Among 13 films with (100) faces, the search is for a crystal with a surface energy of 1.965 J/m², within 0.030 J/m², and the candidates are taken one by one and calculated with MEAM using LAMMPS.

The table below gives the mean nearest-neighbour distance of the candidates, taken from earlier calculations.

```
candidate     crystal structure    film  mean nearest-neighbour distance (Å)
Co6Pd(100)                 C2/m   3.9 Å                                 2.38
CuPd3(100)               I4/mmm   7.6 Å                                 2.61
Si3C(100)                Pmn2_1  10.0 Å                                 1.94
CoCu2(100)               I4/mmm   6.1 Å                                 2.48
Co2Cu(100)               I4/mmm   6.4 Å                                 2.43
Cu5Pd(100)                 C2/m  12.7 Å                                 2.51
TiAl3(100)               I4/mmm   7.7 Å                                 2.82
AlCo2Ni(100)             I4/mmm   7.1 Å                                 2.46
Fe2CoNi(100)             I4/mmm   5.5 Å                                 2.45
CoNi4(100)                 C2/m  10.6 Å                                 2.47
Ni3Pd2(100)                C2/m  11.2 Å                                 2.56
NiPd(100)                  C2/m  17.1 Å                                 2.57
Ni3Cu(100)               I4/mmm   5.3 Å                                 2.47
```

Previous results for films with (100) faces suggest an opposing trend: where the mean nearest-neighbour distance is larger, the surface energy is mostly lower, and the search draws on this. The search begins with AlCo2Ni(100), whose surface energy comes out as 2.182 J/m². Since this is too high, a crystal with a larger mean nearest-neighbour distance is taken next: NiPd(100), with a mean nearest-neighbour distance of 2.57 Å, which gives 1.472 J/m². The last two results, joined by a straight line, point to a mean nearest-neighbour distance of about 2.49 Å. The search therefore continues with CoCu2(100), whose mean nearest-neighbour distance of 2.48 Å is the closest among those left, and obtains 1.590 J/m². Because the value is below the target, CoNi4(100) is tried next, since its mean nearest-neighbour distance of 2.47 Å is smaller. It returns 1.964 J/m². The search therefore ends with this crystal, which matches the target of 1.965 J/m² after four runs.